Which of 9 crystals of space group P3m1 that contain nitrogen has an elastic constant C12 of 70.5 GPa, within 7.0 GPa? The elastic constant C12 is calculated with MACE-MPA-0 in MACE, one candidate at a time.

For each candidate, the formation energy comes from earlier calculations. They are listed below.

```
candidate    formation energy (eV/atom)
GaInN2                          −0.1868
ZrWN                            −0.6651
HfWN                            −0.7280
TaNb4CN4                        −0.8753
Ta4NbMoC2N4                     −0.6961
TiWN                            −0.8102
AlGaPN                          −0.4981
ZrTaCN                          −1.0763
AlIn5PN5                        −0.1148
```

Among crystals of space group P3m1 that contain nitrogen, a higher formation energy usually goes with a lower elastic constant C12. The search uses this as a guide. We start with ZrWN. The calculation gives 129.3 GPa. This is above the target. A candidate with a higher formation energy should help, and GaInN2 has one, at −0.1868 eV/atom. Its result is 71.0 GPa. That result is close enough to the target of 70.5 GPa. The search ends with this crystal.